For AlGaS3 (Cc), the biaxial strain in the (001) plane is varied until the strain normal to the plane reaches −0.30 % within 0.05 %. All runs use r2SCAN in VASP. Only the settings -1.5, -0.75, +0.75 and +1.5 % are supported for runs.

The initial run is made at −0.75 % and gives 0.27 %. The current value is too high. Since a crystal that is stretched in a plane usually gets thinner across it, the next run uses +1.5 %, which gives −0.55 %. From the last two runs, a linear estimate places the target at about +0.81 %. At +0.75 %, the nearest setting available, the result is −0.28 %. This is within the tolerance of the target, and the search ends after three runs.